Which of the 9 crystals that contain lead reaches a minimum direct gap of 0.80 eV, within 0.05 eV? The candidates are calculated in turn with r2SCAN, using VASP. The volume per atom of each candidate is known from earlier calculations and is listed in the following table.

<table>
<tr><th>candidate</th><th>structure</th><th>volume per atom (Å³)</th></tr>
<tr><td>Sn5PbTe6</td><td>C2/m</td><td>32.8</td></tr>
<tr><td>ZnPb2Te2Se</td><td>I4/mmm</td><td>31.2</td></tr>
<tr><td>TiAl2PbO6</td><td>R32</td><td>10.3</td></tr>
<tr><td>Sn6Pb2Te2Se5S</td><td>Pm</td><td>29.6</td></tr>
<tr><td>PbTe</td><td>rock salt</td><td>34.7</td></tr>
<tr><td>Mg2PbSe3</td><td>P-3m1</td><td>23.4</td></tr>
<tr><td>MoPbO4</td><td>I4_1/a</td><td>15.0</td></tr>
<tr><td>Hf2TiPb3O9</td><td>P4/mmm</td><td>13.4</td></tr>
<tr><td>Sr3HfPb2O9</td><td>Cmmm</td><td>14.7</td></tr>
</table>

Among crystals that contain lead, a larger volume per atom has mostly been found together with a smaller minimum direct gap in earlier results. The search makes use of this.

The calculation for Sn5PbTe6, the first candidate, yields 0.25 eV.

The result falls short of the target. The next candidate therefore has a smaller volume per atom: Mg2PbSe3 (23.4 Å³), which gives 1.85 eV.

From the last two results, a linear estimate places the target near a volume per atom of 29.6 Å³. Sn6Pb2Te2Se5S, with 29.6 Å³, is the nearest candidate left and gives 1.11 eV.

The last two results indicate, by a linear estimate, a volume per atom of roughly 32.2 Å³. Among those left, ZnPb2Te2Se with 31.2 Å³ is nearest, and its result is 0.71 eV.

After four runs, the search ends without a match. The results so far, together with the rule that guided the search, place the wanted crystal at a volume per atom between 29.6 Å³ and 31.2 Å³, yet none of the remaining candidates falls within that interval. The closest result was obtained for ZnPb2Te2Se, at 0.71 eV.